Films that contain tungsten: looking for a given surface energy

Out of 11 films that contain tungsten, we want one whose surface energy comes to 3.7 J/m², with a tolerance of 0.1 J/m². The surface energy is computed with PBEsol in the unnamed code, one candidate after another.

The table below lists the mean nearest-neighbour distance of each candidate, taken from earlier calculations.

```
candidate        crystal structure    film  mean nearest-neighbour distance (Å)
TaWN2(010)                      Cm   7.6 Å                                 1.98
W2CO(11-20)                   P3m1   7.3 Å                                 2.01
Ta2W2CN3(11-20)               P3m1   4.4 Å                                 2.08
Ir3W(10-11)               P6_3/mmc  12.9 Å                                 2.64
CrW2MoN4(010)                   Cm   7.1 Å                                 2.04
W2Si3Ge(010)                  Cmmm   4.0 Å                                 2.51
TiWO4(100)                    Pmma   7.9 Å                                 1.86
WO2(110)                  P4_2/mnm  10.5 Å                                 1.94
TiTaWC3(11-20)                P3m1   6.2 Å                                 2.07
WMo5(100)                     P2/m  10.8 Å                                 2.57
CaWO4(101)                  I4_1/a   9.5 Å                                 1.88
```

We can use a trend from earlier results here. For films that contain tungsten, those with a larger mean nearest-neighbour distance mostly also have a higher surface energy.

First we calculate TaWN2(010) and get 1.6 J/m². We are below the target. The next crystal, W2Si3Ge(010), has a larger mean nearest-neighbour distance (2.51 Å) and gives 2.4 J/m². Since the result is too low, the next candidate should have a larger mean nearest-neighbour distance. We take Ir3W(10-11) (2.64 Å) and get 3.7 J/m². With this result, the crystal we were after has been found.